# MgAu (CsCl type): finding the share of Au replaced by Ag that gives the wanted density

We look for the share of Au replaced by Ag at which the density of MgAu (CsCl type) reaches 6.006 g/cm³, within 0.200 g/cm³, and answer this with r2SCAN calculations in VASP 6.6.1. At present the workflow accepts just the settings 0, 25, 50, 75 and 100 %.

At 0 %, the first calculation yields 10.552 g/cm³. At the outermost setting the first run gives a value that is too high. The remaining candidates all lie on one side, and the next run, with 50 %, gives 8.332 g/cm³. We keep the direction and extend the step to 100 %. The result is 6.112 g/cm³. The result matches 6.006 g/cm³ within the tolerance, and the search stops after three runs.